# Searching among elemental crystals for a crystal with a chosen elastic constant C11

Among 12 elemental crystals, one with an elastic constant C11 of 124.46 GPa within 10.00 GPa is sought. The calculations use r2SCAN in GPAW, one candidate at a time.

From earlier calculations, mean nearest-neighbour distance is already known for each candidate:

```
candidate      mean nearest-neighbour distance (Å)
Al (P6_3/mmc)                                 2.82
Ag (fcc)                                      2.91
K (bcc)                                       4.58
Ba (bcc)                                      4.40
W (bcc)                                       2.75
Ti (bcc)                                      2.82
Te (P3_121)                                   2.82
Li (bcc)                                      3.02
Bi (Pm-3m)                                    3.26
Ti (fcc)                                      2.90
Ca (bcc)                                      3.83
Ta (P6/mmm)                                   2.72
```

Guiding the choice is a rule from earlier results for elemental crystals: as mean nearest-neighbour distance rises, elastic constant C11 mostly falls. Starting with Ca, the calculation gives 17.73 GPa. The value lies below the target. A candidate with a smaller mean nearest-neighbour distance is needed. Li, at 3.02 Å, gives 14.24 GPa. That is further from the target than before, so the mean nearest-neighbour distance of Li did not predict it well. The search continues. Since the result is too low, Ta is chosen next for its smaller mean nearest-neighbour distance of 2.72 Å, and it gives 307.01 GPa. Next, Ag is chosen, since its mean nearest-neighbour distance of 2.91 Å lies nearest to the 2.91 Å given by a straight line through the last two results. It gives 123.50 GPa. With this result the crystal that was looked for has been found.